At which strain along [0001] under uniaxial stress does the density of Zn4TeSeS2 (P3m1) come to 4.782 g/cm³, within 0.006 g/cm³? Calculations with Stillinger-Weber in LAMMPS answer this. For this exercise, the available settings are limited to 0, +1.5, +3 and +4.5 %.

Starting at +4.5 %, the result is 4.709 g/cm³.

So far the result is too low, and it is known that stretching a crystal usually lowers its density. The search therefore continues with +3 % and obtains 4.747 g/cm³.

From a linear estimate based on the last two runs, the target lies near +1.6 %. The closest setting we can use is +1.5 %, giving 4.785 g/cm³.

The target of 4.782 g/cm³ is now met within the tolerance, and the search is complete.